Task: find the pressure at which the lattice parameter a of LaHO (Fddd) reaches 7.39 Å, within 0.01 Å. Each run calculates the lattice parameter a with PBE in the unnamed plane-wave code. The available settings are 0, 3, 6, 9 and 12 GPa. Runs at other settings are not possible.

A first run at 0 GPa yields 7.66 Å. So far the value is too high. Given that pressure usually shortens the lattice parameters, 3 GPa is run next and produces 7.58 Å.

The last two runs give a linear estimate of about 10.1 GPa, so the next run is at 9 GPa, the nearest available setting. It gives 7.45 Å. From a straight line through the last two results, the target lies near 11.8 GPa. At 12 GPa, the closest available setting, the result is 7.39 Å. This is within the tolerance, so the search ends.